## Dependence of the bulk modulus of Al2Ga3InAs6 (P31m) on the share of As replaced by N

At what share of As replaced by N does the bulk modulus of Al2Ga3InAs6 (P31m) come to 133.0 GPa, within 5.0 GPa? To find out, calculations were run with PET-MAD-S 1.6 in UPET. Calculations are available only at the settings 33.3, 66.7, 83.3 and 100 %.

The first run, at 33.3 %, gives 88.4 GPa. The result of the first run, made at an end of the range, is too low. Only settings on one side are left, and 66.7 % comes next, giving 131.3 GPa. This meets the target of 133.0 GPa within the tolerance, and the search concludes after two runs.